For MgSiN2 (I-42d), the band gap depends on the thickness of a film with (110) faces. Using TPSS in VASP 6.6.1, we search for the thickness of a film with (110) faces that gives 2.40 eV, within 0.03 eV. These calculations start from structures relaxed with PBE. Consider only 4.9, 6.5, 8.2 and 9.8 Å, since runs at any other setting are not possible here.

We begin at 4.9 Å and obtain 2.09 eV. At the outermost setting the value is too low. The remaining candidates all lie on one side, and the next is 6.5 Å. This run gives 2.42 eV. The tolerance is satisfied, and the search is complete.